## Tuning the density of ZrTiSe4 (P-4m2) by pressure

We searched for the pressure that brings the density of ZrTiSe4 (P-4m2) to 5.87 g/cm³ within 0.01 g/cm³, calculating each setting with PBEsol in Quantum ESPRESSO. The available runs are restricted to 0, 1, 2 and 3 GPa, and intermediate settings were not computed.

At 0 GPa, the starting point, the result is 5.74 g/cm³.

Given that pressure raises the density, a value that is too low points toward 1 GPa, and the run there gave 5.81 g/cm³.

A straight line through the last two runs reaches the target at about 1.9 GPa. The nearest available setting is 2 GPa, which gives 5.87 g/cm³.

That is close enough to the target, 5.87 g/cm³, and the search stops here after three runs.

A complete list of these runs, in the order in which they were made, is given in the table that follows.

```
pressure (GPa)  density (g/cm³)
0                          5.74
1                          5.81
2                          5.87
```